We have 10 crystals of space group P3m1 that contain tin and want the one whose longitudinal speed of sound is 3.265 km/s, give or take 0.100 km/s. Each candidate is calculated separately with SevenNet-0 in SevenNet.

Earlier calculations give the following mean nearest-neighbour distances for the candidates:

| candidate | mean nearest-neighbour distance (Å) |
|---|---|
| Si5SnC6 | 1.92 |
| EuSnAsN | 2.42 |
| ZnInNiSn | 2.59 |
| ZrHfSnS6 | 2.67 |
| CdSn2Te2Se | 3.04 |
| Co3Pd4Sn4 | 2.61 |
| Ag2AuSn | 2.89 |
| Si7Ge3Sn2 | 2.43 |
| CuAg2Sn | 2.78 |
| ZrHfSnO6 | 2.21 |

What helps in picking candidates is that, for crystals of space group P3m1 that contain tin, earlier results mostly pair a larger mean nearest-neighbour distance with a lower longitudinal speed of sound.

The first candidate is Ag2AuSn, and its longitudinal speed of sound comes out at 2.643 km/s. We are below the target, so I chose CuAg2Sn, which has a smaller mean nearest-neighbour distance (2.78 Å). The calculation gives 3.320 km/s. So this crystal is the one, found after two runs.